### Finding the share of Al replaced by In that gives MgAl (R-3m) a set elastic constant C44

We sought the share of Al replaced by In at which the elastic constant C44 of MgAl (R-3m) reached 31.12 GPa to within 0.20 GPa, using PET-MAD-S 1.6 calculations in UPET. The available runs covered 0, 25, 75 and 100 % and no other settings.

A first run at 0 % gave 31.61 GPa.

Because the first run, at an extreme setting, already gave a value that was too high, the search could only move in one direction. 25 % came next and gave 30.78 GPa.

The target of 31.12 GPa fell between the results of two adjacent settings, 0 % and 25 %. Neither was within the tolerance, so the search found no setting. The closest result, 30.78 GPa, came from 25 %. A linear estimate placed the target near 15 %.